There are 14 crystals that contain lead to choose from, and the aim is a formation energy of -0.65 eV/atom, within 0.10 eV/atom. Each candidate's formation energy is computed separately at the PBEsol level in Quantum ESPRESSO 7.5. From earlier work, the volume per atom is available for each of the candidates, and is collected in the following table.

```
candidate   structure  volume per atom (Å³)
Ba3Nb2PbO9      P-3m1                15.731
PdPbO2           Imma                14.915
CaCo2Pb9       P6/mmm                27.421
CaTi2PbO6        Pmm2                12.668
TiNbPb2Se6      P-3m1                23.896
Zn2Pb        P6_3/mmc                19.358
Ta2Pb2O7        Fd-3m                13.893
Sn3PbTe4        Pm-3m                31.455
NaPb           P4/mmm                27.507
PbTiO3            R3m                12.312
Ti2SnPb3O9         Cm                12.848
CsRbPbI5Br       Imm2                41.808
CaMoPb2O6       Fm-3m                13.963
YPd2Pb        Heusler                19.467
```

Earlier results for crystals that contain lead show that those with a larger volume per atom mostly have a higher formation energy, and this guides the choice of candidate.

The first candidate is PdPbO2, whose formation energy comes out at -0.84 eV/atom. Being too low, the result points towards a larger volume per atom. The choice falls on Ba3Nb2PbO9 (15.731 Å³), which gives -2.71 eV/atom. The calculation for Ba3Nb2PbO9 runs counter to the rule of thumb and takes the result further from the target. Clearly, the volume per atom is not the whole story, and the search continues. The next candidate, Sn3PbTe4, has a larger volume per atom, namely 31.455 Å³, since the last result was too low. Its value is -0.31 eV/atom. A linear estimate places the target at a volume per atom of about 29.227 Å³, and the remaining candidate nearest to it is NaPb, whose volume per atom is 27.507 Å³. Its result is -0.14 eV/atom. Contrary to the rule of thumb, NaPb has moved away from the target, and so the volume per atom cannot be the only factor. We carry on with the remaining candidates. As the result exceeds the target, the next candidate should have a smaller volume per atom. YPd2Pb, with 19.467 Å³, yields -0.72 eV/atom. This is the crystal that was looked for, and no further candidates need be examined.